Using VASP 6.6.1 with PBEsol, we screen 14 crystals that contain bismuth one by one for a density of 8.1 g/cm³ within 0.2 g/cm³.

Known values of mean atomic mass for all candidates are given below.

```
candidate        structure  mean atomic mass (u)
MgHgBi        half-Heusler                 144.6
TiCo2BiO6               R3                  47.1
LaAl2Bi5O12             Cm                  71.5
Cu5AuSn4Bi2             Cm                 117.3
VBiTe4                P2/m                 128.4
TaBi2SbO8               Cm                  70.7
Li4TaV2BiO12            R3                  35.6
InNi2Bi             Pmn2_1                 110.3
In3Ag5Bi4             Pmm2                 143.3
LiBiS3                R-3c                  62.4
Ba2Bi2O5            P2_1/c                  85.8
SrTiBi2O6              R32                  64.9
Bi2TeO6                R-3                  71.3
Ti3Bi             P6_3/mmc                  88.1
```

Among crystals that contain bismuth, a higher mean atomic mass has mostly gone with a higher density in earlier results, and this guides the search.

First, In3Ag5Bi4 is calculated: 9.9 g/cm³.

Since the value lies above the target, we turn to InNi2Bi, whose mean atomic mass is lower at 110.3 u. It gives 10.8 g/cm³.

The result of InNi2Bi moved away from the target, against the rule of thumb, so the mean atomic mass is not all that counts. The search continues. Since the value lies above the target, we turn to TiCo2BiO6, whose mean atomic mass is lower at 47.1 u. It gives 7.3 g/cm³.

From a straight line through the last two points, the target lies at a mean atomic mass near 61.5 u. We calculate LiBiS3 (62.4 u) and obtain 4.8 g/cm³.

LiBiS3 departs from the expected trend, moving away from the target. Factors beyond the mean atomic mass matter, and the search continues. Since the value lies below the target, we turn to Ti3Bi, whose mean atomic mass is higher at 88.1 u. It gives 8.1 g/cm³.

This is the crystal sought, found after five runs.